# Step by step: reaching a chosen volume per atom in SrLi2HfGe2 (P-62m) by changing the biaxial strain in the (0001) plane

Here we search for the biaxial strain in the (0001) plane that gives SrLi2HfGe2 (P-62m) a volume per atom of 20.741 Å³, with a tolerance of 0.010 Å³, by running CHGNet 0.3.0 calculations in the chgnet package. Runs are available at -0.5, 0, +0.5 and +1 % and at no other settings.

Our starting point is 0 %, which gives 20.637 Å³. The value so far is too low. We know that stretching a crystal usually gives it more volume, so the next setting to try is +1 %. It gives 20.831 Å³.

A straight line through the last two runs reaches the target at about +0.54 %. The nearest available setting is +0.5 %, which gives 20.736 Å³. This lies within the tolerance, so we are done.